Calculations with PBE+D3 in SIESTA are used to find the share of Zn replaced by Mg at which the volume per atom of ZnSe (wurtzite) comes to 26.576 Å³, allowing a deviation of 0.200 Å³. The available settings are restricted to 0, 25, 50, 75 and 100 %, and no intermediate values can be computed.

A first calculation at 0 % yields 23.307 Å³. The first run used a setting at one end of the available range, and its result was too low. Only settings on one side therefore remain, and the next run uses 50 %, which gives 24.866 Å³.

Since the last result approached the target without reaching it, the setting is moved further on, to 75 %, yielding 25.659 Å³. Proceeding further in the same direction, the next run is made at 100 %. It gives 26.473 Å³. This result agrees with the target of 26.576 Å³ within the tolerance, and the search ends after four runs.